For GaInO3 (P6_3/mmc), we search for the biaxial strain in the (0001) plane that gives a mean nearest-neighbour distance of 1.9834 Å within 0.0009 Å. The runs use PET-MAD-S 1.6 in UPET. Calculations are available only at -1.6, -0.8, 0, +0.8 and +1.6 %.

At 0 %, the result is 1.9883 Å.

The value so far is too high. Since stretching a crystal usually moves its atoms apart, the next run uses -0.8 %. It gives 1.9839 Å. This is within the tolerance of the target, so the search stops.